The aim was a density of 4.757 g/cm³ for Cs2CoSe2 (Ibam), within 0.008 g/cm³, by varying the biaxial strain in the (100) plane. Calculations used PBEsol in the unnamed code. Only -1.6, -0.8, 0, +0.8 and +1.6 % are available as settings for the runs.

A first calculation at 0 % yields 4.801 g/cm³.

It is known that stretching a crystal usually lowers its density. The result so far was too high, so the next setting was +0.8 %. This gave 4.757 g/cm³.

The target was 4.757 g/cm³, and this result is within the tolerance. The search ended after two runs.